Setting the band gap of SiO2 (P6_322) by varying the biaxial strain in the (0001) plane

Calculations with PBE in Quantum ESPRESSO 7.5 are used to find the biaxial strain in the (0001) plane at which the band gap of SiO2 (P6_322) equals 5.53 eV within 0.01 eV. Only the settings -1.2, 0, +1.2 and +2.4 % are available for calculation, and no values in between can be run.

Starting at 0 %, the result is 5.50 eV.

Since the result is too low and a single run says nothing about direction, +1.2 % is tried next. The result is 5.46 eV.

A linear estimate puts the target at roughly -0.9 %, so the next run is at -1.2 %, the closest setting. It gives 5.53 eV.

This is within the tolerance. The search is complete after three runs.

Each run mentioned above appears in the table below, listed in the order it was made.

| strain (%) | band gap (eV) |
|---|---|
| 0 | 5.50 |
| 1.2 | 5.46 |
| -1.2 | 5.53 |